We want to find, among 10 indium-doped crystals, one whose substitution energy is 0.41 eV to within 0.06 eV. Each candidate is calculated in turn with PET-OMat-S in UPET 0.3.1. Earlier calculations provide the distance to the site's neighbours of each candidate, and we list these values here.

\begin{tabular}{lrrr}
\hline
candidate & crystal structure & defect & mean distance to neighbours (Å) \\
\hline
Mg2HfSiAs4 & I-4 & In-doped, cell of 32 atoms & 2.650 \\
Cd2TeSe & P-4m2 & In-doped, cell of 32 atoms & 2.770 \\
Mg3Zn2O5 & Immm & In-doped, cell of 50 atoms & 2.201 \\
Cu2ZnSnSe4 & I-42m & In-doped, cell of 32 atoms & 2.626 \\
Pb3SeS2 & P-3m1 & In-doped, cell of 24 atoms & 2.937 \\
MgZnGeSnO6 & R3 & In-doped, cell of 40 atoms & 2.117 \\
Ga2AsP & P3m1 & In-doped, cell of 36 atoms & 2.606 \\
SiS2 & – & In-doped, sheet, cell of 24 atoms & 2.489 \\
ScSnSe2I & I-4m2 & In-doped, cell of 25 atoms & 3.126 \\
MgSiP2 & I-42d & In-doped, cell of 40 atoms & 2.597 \\
\hline
\end{tabular}

Earlier results for indium-doped crystals show that those with a larger distance to the site's neighbours mostly have a lower substitution energy. This guides the choice of the next candidate.

We begin with In-doped Mg2HfSiAs4, which gives 0.15 eV.

Being below the target, this points to a smaller distance to the site's neighbours, so we try In-doped MgSiP2 at 2.597 Å. It yields 1.09 eV.

The result is too high. Following the rule of thumb, we pick In-doped Cu2ZnSnSe4, which has a larger distance to the site's neighbours of 2.626 Å, and obtain -0.40 eV.

Since the result is too low, we move to In-doped Ga2AsP, whose distance to the site's neighbours of 2.606 Å is smaller. Its result is 0.47 eV.

This is the crystal we wanted, and the search ended after four runs.